Minimum direct gap among crystals of two elements

The aim is to identify, among 17 crystals of two elements, a crystal whose minimum direct gap is 1.2 eV within 0.3 eV. Calculations with PBE+D3 in Quantum ESPRESSO 7.5 are performed on one candidate at a time. Prior to these calculations, the structures were relaxed with PBEsol. Each candidate's mean atomic mass has been determined previously and is shown below.

| candidate | structure | mean atomic mass (u) |
|---|---|---|
| GaP | zinc blende | 50.35 |
| SiC | zinc blende | 20.05 |
| SiO2 | rutile | 20.03 |
| Ga2S3 | R-3c | 47.13 |
| CdTe | zinc blende | 120.00 |
| KCl | rock salt | 37.27 |
| CO2 | P4_12_12 | 14.67 |
| LuF3 | P-3m1 | 57.99 |
| GaP | R-3m | 50.35 |
| SiO2 | P3_221 | 20.03 |
| AlAs | zinc blende | 50.95 |
| CO2 | C2 | 14.67 |
| AlSb | zinc blende | 74.37 |
| KF | rock salt | 29.05 |
| CuCl | zinc blende | 49.50 |
| Si3N4 | P6_3/m | 20.04 |
| In2S3 | R-3c | 65.16 |

Earlier results for crystals of two elements show that those with a higher mean atomic mass mostly have a smaller minimum direct gap, and this tendency guides the choice of candidates. For LuF3, the first candidate, the minimum direct gap is found to be 8.0 eV. This result is too high, so a crystal with a higher mean atomic mass is taken next: CdTe, whose mean atomic mass is 120.00 u. It gives 0.7 eV. This result is too low, so a crystal with a lower mean atomic mass is taken next: AlSb, whose mean atomic mass is 74.37 u. It gives 1.5 eV. The result matches the target of 1.2 eV, so this crystal is the one sought, found after three runs.